## Matching a wanted minimum direct gap within a set of crystals of two elements

We want to find, among 12 crystals of two elements, a crystal whose minimum direct gap is 3.4 eV, allowing 0.1 eV. The minimum direct gap is calculated for one candidate after another with LDA in GPAW 26.7.0. Before these calculations, the structures had been relaxed with a different method, r2SCAN.

We already know the mean atomic mass of all candidates, as follows.

```json
[
  {"candidate": "InCl (Cmcm)", "mean atomic mass (u)": 75.13},
  {"candidate": "Ca2Ge (Pnma)", "mean atomic mass (u)": 50.93},
  {"candidate": "MgO (wurtzite)", "mean atomic mass (u)": 20.15},
  {"candidate": "V2O5 (C2/c)", "mean atomic mass (u)": 25.98},
  {"candidate": "Nb2O5 (Pbam)", "mean atomic mass (u)": 37.97},
  {"candidate": "TiO2 (rutile)", "mean atomic mass (u)": 26.62},
  {"candidate": "Nb2S5 (Pbam)", "mean atomic mass (u)": 49.44},
  {"candidate": "MgSe (rock salt)", "mean atomic mass (u)": 51.64},
  {"candidate": "BAs (R-3m)", "mean atomic mass (u)": 42.87},
  {"candidate": "SiO2 (P4_12_12)", "mean atomic mass (u)": 20.03},
  {"candidate": "ZnP2 (Pna2_1)", "mean atomic mass (u)": 42.44},
  {"candidate": "SiTe2 (I-42d)", "mean atomic mass (u)": 94.43}
]
```

We are guided by earlier results for crystals of two elements, in which those with a higher mean atomic mass mostly show a smaller minimum direct gap. The search begins with SiTe2, whose minimum direct gap turns out to be 1.4 eV. The value falls short, so we go to InCl, whose mean atomic mass of 75.13 u is lower. We obtain 1.3 eV. Contrary to the rule of thumb, InCl took us further from the target. The mean atomic mass alone does not decide the outcome, and we carry on. Since the value is too low, we pick a candidate with a lower mean atomic mass. That is BAs, at 42.87 u, which yields 1.9 eV. That is too low, so we turn to a crystal with a lower mean atomic mass: MgO, whose mean atomic mass is 20.15 u. It gives 3.4 eV. With this crystal the target of 3.4 eV is met, and the search ends after four runs.